Matching the lattice parameter c of Si3GeSnC3 (P3m1) to a goal through the pressure

Using r2SCAN in VASP, we look for the pressure that brings the lattice parameter c of Si3GeSnC3 (P3m1) to 11.28 Å, with a tolerance of 0.01 Å. The available settings are limited to 0, 3, 6, 9 and 12 GPa.

The first calculation is done at 0 GPa. It comes out at 11.38 Å.
Our current value is too high, and pressure usually shortens the lattice parameters. The search therefore moves to 3 GPa, which gives 11.32 Å.
A straight line through the last two runs reaches the target at about 5.0 GPa. The nearest setting available is 6 GPa, which gives 11.28 Å.
This is close enough to the target, and no further runs are needed.